### Band gap of Rb2PtS2 (Immm) as a function of biaxial strain in the (001) plane

We look for the biaxial strain in the (001) plane that brings the band gap of Rb2PtS2 (Immm) to 1.194 eV. A deviation of 0.005 eV is allowed. The method is PBE, in Quantum ESPRESSO. We can run the calculation at -3, -1.5, 0, +1.5 and +3 % only.

The calculation at 0 % comes first. It gives 1.181 eV. Too low, and one run gives no direction. A second run follows at -3 %. It gives 1.209 eV. The last two runs give a straight line. It reaches the target at about -1.4 %. We run at -1.5 %, the nearest setting, and get 1.197 eV. This is within the tolerance. The search ends.